At what biaxial strain in the (001) plane does the band gap of HfSi2GeO8 (I-4m2) reach 1.64 eV within 0.02 eV? Runs with PBEsol in GPAW 26.7.0 settle this. Calculations are available only at -3, -2, -1 and 0 %, so the answer must be chosen from these settings.

The search begins at 0 % with a value of 1.55 eV. The value from the first run, made at a limiting setting, falls below the target. The search therefore continues on the only side left, where -2 % gives 1.75 eV. A linear estimate from the last two results puts the target at about -0.9 %, so the run is made at -1 %, the closest setting available, and gives 1.65 eV. This agrees with the target of 1.64 eV within the tolerance, so the search ends after three runs.